Which of 12 crystals of three elements has a minimum direct gap of 4.250 eV, within 0.200 eV? We answer this one candidate at a time. Each calculation uses evGW@r2SCAN in VASP. The geometry of each crystal was first relaxed with r2SCAN. For every candidate, the mean atomic mass is already known. It is listed below.

| candidate | structure | mean atomic mass (u) |
|---|---|---|
| CaWO4 | I4_1/a | 47.99 |
| Ag3AsS4 | I-42m | 65.85 |
| AlB2N3 | Imm2 | 15.10 |
| RbReO4 | I4_1/a | 55.95 |
| AlIn2N3 | Imm2 | 49.77 |
| LiNbO2 | P6_3/mmc | 32.96 |
| MgZnSe2 | R3m | 61.91 |
| AlCuS2 | P6_3/mmc | 38.66 |
| Pb3Te2Se | I4/mmm | 159.30 |
| MgZnO2 | R3m | 30.42 |
| LaNbS4 | I4_1/a | 60.01 |
| ZnSnP2 | P-4m2 | 61.51 |

The choice rests on earlier results for crystals of three elements. There, a higher mean atomic mass mostly comes with a smaller minimum direct gap.

First candidate: AlCuS2, with a minimum direct gap of 2.825 eV. The value is too low. We choose AlB2N3, whose mean atomic mass is lower, at 15.10 u. It returns 5.271 eV. The linear estimate from the last two results is a mean atomic mass of about 24.93 u. The closest remaining candidate is MgZnO2, with 30.42 u. Its result is 4.357 eV. This crystal meets the target of 4.250 eV. The search stops here.